The question considered here is at which pressure the lattice parameter a of Mg4SiSnO8 (P2/m) reaches 4.92 Å, to within 0.01 Å. It is answered by calculations with rigid-ion Morse in LAMMPS 22 Jul 2025. Calculations can be performed only at the following settings: 0, 3, 6 and 12 GPa.

The first run, at 0 GPa, gives 5.02 Å. At this stage the result is too high. It is known that pressure usually shortens the lattice parameters, and the search therefore moves to 3 GPa, where the value is 4.99 Å. A linear estimate from the last two results places the target near 10.0 GPa. The run is therefore made at 12 GPa, the closest setting available, and yields 4.92 Å. The deviation from the target is within the tolerance, and the search ends here.